Which biaxial strain in the (001) plane gives Ga2AsP (P-4m2) a density of 4.665 g/cm³, to within 0.010 g/cm³? Runs with SevenNet-0 in SevenNet 0.13.0 settle the question. For this task, you pick your runs from -3, -2, -1 and 0 % and from nothing else.

A first calculation at 0 % gives 4.600 g/cm³. So far the result is too low. We know that stretching a crystal usually lowers its density. This tells us which side to search, and the next run uses −1 %, which gives 4.647 g/cm³. The result approaches the target without reaching it, so −3 % comes next and gives 4.746 g/cm³. The target lies between the results at −3 % and −1 %, so the next run uses −2 %, between the two. It gives 4.695 g/cm³. No setting reaches the target of 4.665 g/cm³. The neighbouring settings −2 % and −1 % give results on either side of it, but neither lies within the tolerance. The closer one is −1 %, with 4.647 g/cm³. A straight line between the two results crosses the target at about −1.4 %.